**Finding the biaxial strain in the (11-20) plane that brings AlIn3O6 (R3) to a chosen volume per atom**

This search asks which biaxial strain in the (11-20) plane gives AlIn3O6 (R3) a volume per atom of 11.718 Å³, to within 0.020 Å³. Each step is a SevenNet-l3i5 calculation in SevenNet. Each candidate setting must come from this list: -2.4, -1.6, -0.8 and 0 %.

A first calculation at 0 % yields 11.953 Å³.

So far the result is too high, and physics points the way: stretching a crystal usually gives it more volume. The search therefore tries -1.6 % and obtains 11.728 Å³. This one is within the tolerance, and the search finishes.